## Searching crystals of space group I4/m for a wanted minimum direct gap

This search covers 9 crystals of space group I4/m. The goal is a minimum direct gap of 3.829 eV, within 0.100 eV. Candidates are calculated one at a time with SCAN in VASP 6.6.1. Structure relaxation was done separately, with r2SCAN. The following table gives the known mean atomic mass of every candidate.

| candidate | mean atomic mass (u) |
|---|---|
| BaTiO3 | 46.64 |
| Ba2WPbO6 | 76.17 |
| Ba2CaWO6 | 59.46 |
| Sr2TiSnO6 | 43.78 |
| Ba2SnPbO6 | 69.66 |
| Ga2Te5 | 111.06 |
| Sr2TaGaO6 | 52.19 |
| BaZrO3 | 55.31 |
| BaSnO3 | 60.81 |

Earlier data on crystals of space group I4/m help here. In these, the minimum direct gap is mostly smaller where the mean atomic mass is higher. This tells us which candidate to try.

We begin with Sr2TaGaO6, which gives 4.532 eV. We are above the target. Next is BaSnO3, with a higher mean atomic mass of 60.81 u. Its result is 2.090 eV. A straight line through the last two results puts the target at a mean atomic mass of about 54.67 u. Of the remaining candidates, BaZrO3 comes nearest, with 55.31 u. It gives 3.818 eV. The tolerance is met. We have found the crystal we were looking for.